The c-axis product of resistivity and mean free path of Li (hcp) is calculated at several values of strain along [0001] under uniaxial stress with PBE in SIESTA 5.4.2, until it reaches 10.9 ×10⁻¹⁶ Ω m² to within 0.1 ×10⁻¹⁶ Ω m². The settings open to calculation are limited to -3, -1.5, 0, +1.5 and +3 %.

The search begins at -3 %, which gives 9.2 ×10⁻¹⁶ Ω m². A value below the target from the first run, taken at an end of the range, leaves only one direction open. Next in that direction is -1.5 %, with a result of 9.5 ×10⁻¹⁶ Ω m². This moved towards the target but fell short. A run further on, at 0 %, gives 10.0 ×10⁻¹⁶ Ω m². The last two runs, joined by a straight line, reach the target at approximately +2.7 %. The next run is therefore at +3 %, which gives 10.8 ×10⁻¹⁶ Ω m². This lies within the tolerance, so the search ends here.